### Finding the strain along [010] under uniaxial stress that gives AlGaIn2O6 (Cm) a chosen volume per atom

This section follows a search for the strain along [010] under uniaxial stress at which the volume per atom of AlGaIn2O6 (Cm) equals 12.24 Å³ within 0.01 Å³, using PBE in VASP 6.6.1. Runs exist for -0.8, 0, +0.8 and +1.6 % and for no other settings, so the question has to be answered on this grid.

The first run, at 0 %, gives 12.20 Å³. As stretching a crystal usually gives it more volume, and the present value is too low, the search moves towards +1.6 %. With this setting we obtain 12.28 Å³.

A linear estimate based on the last two runs places the target at roughly +0.80 %. At +0.8 %, the closest setting we can use, the result is 12.24 Å³. This agrees with the target within the tolerance, which concludes the search.

The runs described above are listed in the next table in the order in which they were made.

| strain (%) | volume per atom (Å³) |
|---|---|
| 0 | 12.20 |
| 1.6 | 12.28 |
| 0.8 | 12.24 |